The target was a density of 5.745 g/cm³, within 0.010 g/cm³, for LaScO3 (P3m1), to be reached by choosing the pressure. The calculations were done with r2SCAN in VASP. Runs were possible only at 0, 1.5, 3 and 4.5 GPa.

The starting point was 0 GPa, where the value came out as 5.545 g/cm³. At this point the result was too low. It is known that pressure raises the density, so the search moved to 1.5 GPa. This gave 5.614 g/cm³. A straight line through the last two runs reached the target at about 4.3 GPa. The nearest available setting was 4.5 GPa, which gave 5.738 g/cm³. Since this lay within the tolerance, the search was complete.